The aim is to find the strain along [001] under uniaxial stress at which the density of Hf3SnO8 (Amm2) comes to 9.41 g/cm³, within 0.01 g/cm³, using PBE calculations in VASP 6.6.1. The accessible settings are limited to -1.5, -0.75, 0, +0.75 and +1.5 %, and no intermediate values can be run.

A first run at +1.5 % yields 9.35 g/cm³. So far the result is too low, and stretching a crystal usually lowers its density. This points to 0 % as the next setting, which yields 9.46 g/cm³.

The last two runs, joined by a straight line, put the target near +0.68 %. +0.75 % is the closest available setting and gives 9.41 g/cm³. This is within the tolerance of the target, and the search ends.